This search goes through 16 crystals that contain hafnium until one reaches a density of 6.83 g/cm³ within 0.20 g/cm³. Calculations use PBE in Quantum ESPRESSO, one candidate at a time. The candidates and their known mean atomic masses are listed here.

| candidate | structure | mean atomic mass (u) |
|---|---|---|
| Hf2CoNi2Si4 | Imm2 | 72 |
| Hf2GeO6 | Immm | 58 |
| HfPtGe | half-Heusler | 149 |
| HfVN2 | P-6m2 | 64 |
| La2HfPbO6 | R-3 | 76 |
| HfSnO4 | I4_1md | 60 |
| HfH2 | fluorite | 60 |
| Hf2CoNi3Si4 | P-4m2 | 70 |
| Zr3Hf2TaN6 | P3m1 | 75 |
| Hf2NbMoC4 | R3m | 74 |
| Sr2HfRuO6 | P4/mmm | 55 |
| Hf2Ti2CN3 | R-3m | 63 |
| HfTi2WC4 | C2/m | 63 |
| Hf3VB4 | Pm | 79 |
| HfTiO4 | P-42_1m | 48 |
| Hf2SiSnO8 | P2 | 53 |

Previous results for crystals that contain hafnium show mean atomic mass and density rising together in most cases, with a higher mean atomic mass usually paired with a higher density. This guides the selection.

We start with Hf2NbMoC4. Its density comes out as 10.59 g/cm³.

Too high. The next candidate, HfTiO4, has a lower mean atomic mass of 48 u and gives 6.84 g/cm³.

It is the crystal that was looked for, found after two runs.